Among 11 crystals that contain nickel, I looked for one with a density of 8.82 g/cm³ (within 0.09 g/cm³), calculating candidates one by one with OFR2 in VASP. The candidates and their known mean atomic masses are as follows.

<table>
<tr><th>candidate</th><th>mean atomic mass (u)</th></tr>
<tr><td>Fe2Co5Ni2Si (P4/mmm)</td><td>55.2</td></tr>
<tr><td>NiPtSi2 (Pmn2_1)</td><td>77.5</td></tr>
<tr><td>Ni3Ru (Cu3Au type)</td><td>69.3</td></tr>
<tr><td>LiCoNiGe (F-43m)</td><td>49.3</td></tr>
<tr><td>FeNi (P4/mmm)</td><td>57.3</td></tr>
<tr><td>NiRu5 (P-6m2)</td><td>94.0</td></tr>
<tr><td>NiBiO3 (R-3c)</td><td>63.1</td></tr>
<tr><td>Ni3Sn (Cu3Au type)</td><td>73.7</td></tr>
<tr><td>NiAuSn2 (P-3m1)</td><td>123.3</td></tr>
<tr><td>NiPtSiGe (Pmn2_1)</td><td>88.6</td></tr>
<tr><td>InNiSn (half-Heusler)</td><td>97.4</td></tr>
</table>

As a guide, earlier results for crystals that contain nickel suggest that a higher mean atomic mass usually goes with a higher density, and candidates are chosen on that basis. Starting with NiAuSn2, the result is 10.65 g/cm³. That is too high, so the next candidate should have a lower mean atomic mass: NiPtSiGe, at 88.6 u. It gave 10.37 g/cm³. The value is too high. Moving to a lower mean atomic mass, the next candidate was FeNi, with 57.3 u, and it gave 8.78 g/cm³. This crystal is therefore the one that was sought.